Among 12 crystals that contain palladium, one with a maximum atomic spin moment of 3.21 μB, within 0.09 μB, is sought. Candidates are calculated one at a time with PBEsol in SIESTA.

The following values of density of states near the Fermi level for the candidates come from earlier calculations.

```json
[
  {"candidate": "FeCo2Pd5 (Pm)", "DOS within 0.2 eV of the Fermi level (states/eV per atom)": 0.899},
  {"candidate": "FePdB (Ima2)", "DOS within 0.2 eV of the Fermi level (states/eV per atom)": 0.628},
  {"candidate": "Ni4Pd (C2/m)", "DOS within 0.2 eV of the Fermi level (states/eV per atom)": 1.655},
  {"candidate": "NiPd3 (Cu3Au type)", "DOS within 0.2 eV of the Fermi level (states/eV per atom)": 1.761},
  {"candidate": "FePd2Pt (F-43m)", "DOS within 0.2 eV of the Fermi level (states/eV per atom)": 0.723},
  {"candidate": "FePd (R-3m)", "DOS within 0.2 eV of the Fermi level (states/eV per atom)": 0.861},
  {"candidate": "Co4Pd (I4/mmm)", "DOS within 0.2 eV of the Fermi level (states/eV per atom)": 1.082},
  {"candidate": "Co3Pd (P-6m2)", "DOS within 0.2 eV of the Fermi level (states/eV per atom)": 0.981},
  {"candidate": "Fe4Co5Pd (Cmmm)", "DOS within 0.2 eV of the Fermi level (states/eV per atom)": 0.924},
  {"candidate": "NiPd (P-3m1)", "DOS within 0.2 eV of the Fermi level (states/eV per atom)": 1.945},
  {"candidate": "FeNiPd2 (P4/mmm)", "DOS within 0.2 eV of the Fermi level (states/eV per atom)": 0.741},
  {"candidate": "CoPd (WC type)", "DOS within 0.2 eV of the Fermi level (states/eV per atom)": 1.010}
]
```

Within crystals that contain palladium, density of states near the Fermi level and maximum atomic spin moment mostly move in opposite directions in earlier results, with a higher density of states near the Fermi level giving a smaller maximum atomic spin moment. This guides which candidate comes next.

Calculated first, CoPd gives a maximum atomic spin moment of 1.89 μB. The result is too low. Next is FePd2Pt, whose density of states near the Fermi level is lower at 0.723 states/eV per atom, and it gives 3.23 μB. This crystal meets the target within the tolerance, which ends the search.